### The biaxial strain in the (0001) plane at which Al2BP3 (P3m1) reaches a given basal-plane lattice thermal conductivity at 300 K

The question here is what biaxial strain in the (0001) plane brings the basal-plane lattice thermal conductivity at 300 K of Al2BP3 (P3m1) to 39.23 W/(m K), within 0.50 W/(m K). Runs with PBEsol in VASP 6.6.1 are used to find it. The data set contains runs for -2.4, -1.6, -0.8 and 0 %, and for no other settings.

The first setting tried is 0 %, and the result is 28.74 W/(m K). The first run used a setting at one end of the available range, and its value came out too low. Only settings on one side of it remain, so the next run uses −1.6 %. It gives 36.31 W/(m K). The last two runs define a straight line that meets the target at about −2.22 %. The nearest setting available is −2.4 %, where the calculation gives 39.46 W/(m K). The result is within the tolerance, so the search stops here.